**Finding the biaxial strain in the (100) plane that gives W3MoSi8 (Cmmm) the wanted density**

Using VASP with r2SCAN, I searched for the biaxial strain in the (100) plane at which the density of W3MoSi8 (Cmmm) comes to 8.85 g/cm³, within 0.01 g/cm³. Calculations were possible at -0.5, 0, +0.5 and +1 %, and at no other settings.

Starting point 0 %, result 8.99 g/cm³. The value so far is too high. Since stretching a crystal usually lowers its density, the next run goes to +0.5 %, which gives 8.92 g/cm³. A linear estimate gives about +1.00 %. The closest available setting is +1 %, with 8.85 g/cm³. That meets the target of 8.85 g/cm³ within the tolerance. The search is finished.

All runs described above are collected in the table below, in run order.

| strain (%) | density (g/cm³) |
|---|---|
| 0 | 8.99 |
| 0.5 | 8.92 |
| 1 | 8.85 |